My goal was to find, among 13 crystals that contain yttrium, one whose elastic constant C11 comes to 63.3 GPa within 10.0 GPa. I ran PET-MAD-S 1.6 calculations in UPET 0.3.1 for one candidate at a time. For each candidate, the volume per atom is known from calculations done before:

```
candidate	structure	volume per atom (Å³)
Y3PbC	Pm-3m	23.71
YGaN2	P-4m2	14.56
Y3InP4	Pm-3m	22.73
Lu2Y	R-3m	29.90
YH2	fluorite	11.81
YPdGe	half-Heusler	21.78
Y2InAs3	P-6m2	24.72
YGaN2	P4/mmm	12.55
YMgScOs	F-43m	20.38
YSc2N3	P4/mmm	12.53
YScGa2N4	R-3m	11.10
YSc2AlN4	I4/mmm	11.60
YMgAg	P-62m	23.25
```

From what we already know about crystals that contain yttrium, a lower elastic constant C11 usually comes with a larger volume per atom. That guided the next pick.

1. First up was YGaN2 (P4/mmm), at 348.8 GPa.
2. That was too high. I tried Lu2Y next, with a volume per atom of 29.90 Å³, which is larger, and found 65.7 GPa.

That makes this the crystal I was after, matching 63.3 GPa closely enough.